Our goal is a volume per atom of 21.278 Å³ for ReTeS (F-43m), within 0.040 Å³, and the setting we can change is the biaxial strain in the (111) plane. We find it by running PBEsol calculations in the unnamed code. The settings available to us are limited to 0, +1, +2 and +3 %, so the search has to stay within these values.

The search starts at 0 %, where the result is 20.999 Å³. The value so far is too low. We know that stretching a crystal usually gives it more volume, so the next setting should lie on the side this points to. We try +2 %, which gives 21.573 Å³.

If we draw a straight line through the last two results, it meets the target at roughly +1.0 %. We take the closest available setting, +1 %, and get 21.278 Å³. This is within the tolerance, so we stop. In total the search needed three runs.